# Setting the minimum direct gap of HfGeO4 (P-42_1m) by varying the biaxial strain in the (001) plane

At which biaxial strain in the (001) plane does the minimum direct gap of HfGeO4 (P-42_1m) come to 2.27 eV, within 0.02 eV? This question is answered here with PBEsol calculations in Quantum ESPRESSO. Only the settings -1.2, 0, +1.2 and +2.4 % were available for the runs.

I started with a run at 0 %, which gives 2.50 eV. Because the value is too high and the direction is not yet known, the next run was made at +2.4 %, and it gives 2.26 eV. As this falls within the allowed deviation from 2.27 eV, the search stopped here, having taken two runs in total.